Selecting one of the films that contain oxygen by ionisation energy

Which of 17 films that contain oxygen has an ionisation energy of 5.971 eV, within 0.100 eV? To answer this, candidates are calculated one after another using r2SCAN+D3(BJ)-ATM in the unnamed code. Earlier calculations give the following values of band gap for the candidates.

| candidate | crystal structure | film | band gap (eV) |
|---|---|---|---|
| ThGeO4(001) | I4_1/a | 8.6 Å | 4.533 |
| YNbO4(010) | C2/c | 16.4 Å | 3.836 |
| Zr5Si5S4O16(001) | – | 13 Å, S at the surface | 1.680 |
| GaCuO2(10-10) | P6_3/mmc | 13.1 Å | 1.004 |
| In2O3(010) | Pbcn | 5.5 Å | 1.089 |
| LiTaO3(11-20) | R3c | 10.4 Å | 4.015 |
| SrHfO3(100) | Pnma | 11.6 Å | 4.242 |
| Sr2ZnCu2S2O2(100) | I4/mmm | 7.9 Å | 1.167 |
| KCaCO3F(11-20) | P-6m2 | 5.2 Å | 4.708 |
| SiGeO4(010) | P2_1/c | 8.7 Å | 3.854 |
| AlGaCu2O4(11-20) | P-3m1 | 7.4 Å | 1.246 |
| Mg3Cd2O5(010) | Immm | 8.9 Å | 2.206 |
| Mg4VO5(001) | I4/m | 4.2 Å | 0.266 |
| Ta2O5(010) | Cmmm | 6.5 Å | 2.428 |
| Sr2ZrTiO6(100) | I4/m | 8.3 Å | 3.377 |
| TaNbO5(010) | P2_1/m | 9.6 Å | 2.537 |
| ZrSO(101) | P4/nmm | 9.3 Å | 1.632 |

Among films that contain oxygen, a larger band gap has mostly gone with a higher ionisation energy in earlier results. This trend is used to choose which candidate to try.

1. AlGaCu2O4(11-20) is taken first, and its ionisation energy is 4.669 eV.
2. Since the result is below the target, Ta2O5(010) is chosen next for its larger band gap of 2.428 eV. Its result is 5.896 eV.

This meets the target of 5.971 eV to within tolerance, and the search among the crystals ends.